## On the effective hole mass of crystals of three elements and the choice of a crystal with a set value

Which of 8 crystals of three elements comes to an effective hole mass of 0.6 mₑ, within 0.1 mₑ, was determined through successive PBEsol+D3 calculations in SIESTA 5.4.2, one candidate per run. The atomic positions and cell shapes had been optimized beforehand with r2SCAN.

For each candidate, the minimum direct gap had already been calculated. These values are as follows.

```
candidate,structure,minimum direct gap (eV)
SiCO4,I4_1md,4.84
Sr3Si2Sb4,C2/c,0.57
SrPbO3,P6_3mc,1.31
Si3GeO8,C2,4.86
MgZn3O4,Pm,1.25
ZnSnO2,Pmmn,1.04
Zn5HgTe6,Cm,0.92
Cd5Te4Se,I-4m2,0.57
```

For crystals of three elements, earlier calculations indicate that the effective hole mass is mostly larger where the minimum direct gap is larger. The search made use of this. Starting with SiCO4, the calculation gives an effective hole mass of 1.9 mₑ. Too high a value calls for a smaller minimum direct gap, so SrPbO3, with 1.31 eV, follows and gives 2.3 mₑ. With SrPbO3, the result moved away from the target despite the rule of thumb, a sign that the minimum direct gap does not account for everything. As the value is above the target, Sr3Si2Sb4 is chosen next for its smaller minimum direct gap of 0.57 eV, and it gives 0.3 mₑ. This is too low, so a crystal with a larger minimum direct gap is taken next: MgZn3O4, with a minimum direct gap of 1.25 eV. It gives 0.6 mₑ. After four runs, MgZn3O4 gives 0.6 mₑ, which satisfies the target.